**Screening crystals of space group Pmmm by bulk modulus**

This part looks for a crystal among 11 crystals of space group Pmmm whose bulk modulus is 148.77 GPa, with a tolerance of 4.00 GPa. Candidates are calculated one after the other with MACE-MPA-0, using MACE 0.3.16.

The volume per atom of each candidate is already known from earlier calculations and is listed in the table below.

```
candidate   volume per atom (Å³)
ZrHfTa2O8                   12.5
VNiPt                       13.2
Ga2Ni3Ag3                   14.3
Zr2SiGe                     18.7
Mg2Zn3CdO6                  10.7
TiCoCu2                     12.8
Ni2CuSn                     13.3
Pb4Se3S                     29.5
BaSrZrTiO6                  13.9
NbWMo2Ge8                   15.8
MnFe2Pd3                    14.4
```

Among crystals of space group Pmmm, the bulk modulus has mostly been found to decrease as the volume per atom becomes larger in earlier results, so this helped decide which candidate to try next.

The search starts with VNiPt, which gives 235.71 GPa. Since the result is above the target, a crystal with a larger volume per atom is chosen next. This is NbWMo2Ge8, whose volume per atom is 15.8 Å³, and it gives 147.53 GPa. This result is close enough to the target of 148.77 GPa, so the search ends with this crystal after two runs.